Among 14 crystals of space group I4/m that contain nitrogen, a crystal with a Debye temperature of 485.71 K, to within 9.00 K, was sought. Candidates were calculated one after another with PET-OMat-S, using UPET.

For all candidates, the mean atomic mass was available beforehand. The values are listed below.

```
candidate  mean atomic mass (u)
Sc4GaN5                    32.0
Hf5CN4                     96.0
Ti4NbN5                    35.4
Nb4CN4                     48.9
Zr5CN4                     52.4
HfTi4N5                    44.0
Sc4AlN5                    27.7
HfV4N5                     45.2
Nb5CN4                     53.3
Sc4InN5                    36.5
LuSc4N5                    42.5
Zr4HfN5                    61.3
YSc4N5                     33.9
V5CN4                      32.3
```

For crystals of space group I4/m that contain nitrogen, previous results indicated that the mean atomic mass and the Debye temperature mostly moved in opposite directions, those with a higher mean atomic mass having a lower Debye temperature. This informed the selection.

1. Starting with Nb4CN4, the calculation gave 581.37 K.
2. To lower the result, a candidate with a higher mean atomic mass was selected, namely Zr4HfN5 (61.3 u). It gave 567.16 K.
3. The value lay above the target, so the search moved to a higher mean atomic mass. For Hf5CN4, with 96.0 u, the calculation gave 484.23 K.

This result identified the crystal that had been sought, after three runs.